Finding the biaxial strain in the (001) plane that sets the band gap of YNiSb (half-Heusler)

The task is to find the biaxial strain in the (001) plane at which YNiSb (half-Heusler) has a band gap of 0.24 eV, within 0.01 eV. Each trial is a PBEsol calculation in GPAW. Runs are available at -3.6, -2.4, -1.2 and 0 % only, so the answer must be sought among these settings.

The opening run is made at 0 %, and it returns 0.31 eV. The opening run, at an extreme setting, gave too high a value. That leaves settings on a single side. Next is −1.2 %, with a result of 0.28 eV. The straight line through the last pair of points crosses the target at about −2.8 %, so the next run is at −2.4 %, the nearest setting. It yields 0.24 eV. The value is now close enough to 0.24 eV, and no further runs are needed.